One of 10 crystals that contain titanium is to be found whose bulk modulus is 68 GPa, to within 5 GPa. PET-MAD-S 1.6+D3(BJ) calculations in UPET 0.3.1 treat one candidate at a time. From earlier calculations, the candidates have the following volumes per atom:

| candidate | structure | volume per atom (Å³) |
|---|---|---|
| NaLiTiMoO6 | R3 | 10.700 |
| Ti2SnPbO6 | I4mm | 12.911 |
| TiSnSe3S | P3m1 | 23.296 |
| Zr2TiSnN4Cl4 | Fmm2 | 19.238 |
| Hf2TiSnS8 | Cm | 21.770 |
| CaTiO3 | cubic perovskite | 11.309 |
| Ti2PdPtSiGe | Pmm2 | 16.781 |
| Ti3Pt3SiGe2 | C222_1 | 17.032 |
| PbTiO3 | P4mm | 12.573 |
| HfTiS4 | I-4 | 26.195 |

Earlier results for crystals that contain titanium show that those with a larger volume per atom mostly have a lower bulk modulus. This guides the choice.

1. Starting with PbTiO3, the calculation gives 82 GPa.
2. The result is above the target. A larger volume per atom is needed, so Ti2SnPbO6 (12.911 Å³) comes next and gives 68 GPa.

With this result the target 68 GPa is met, and this crystal is the answer.